# Which biaxial strain in the (10-10) plane gives CdSnO3 (R-3) the band gap we want?

Here the task is to tune the biaxial strain in the (10-10) plane until the band gap of CdSnO3 (R-3) is 0.875 eV, within 0.008 eV. The runs are done with PBEsol in VASP 6.6.1. You can only run the calculation at the following settings: 0, +1, +2 and +3 %.

Our first run is at 0 %. The result is 1.040 eV. With +1 %, the next run gives 0.992 eV. This is the only direction left, because the first run used the last setting at one end of the range and its value was too high. Fitting a straight line through the last two runs gives about +3.4 % for the target. The next run is therefore at +3 %, the nearest available setting, and gives 0.872 eV. That is close enough to the target of 0.875 eV, and we stop after three runs.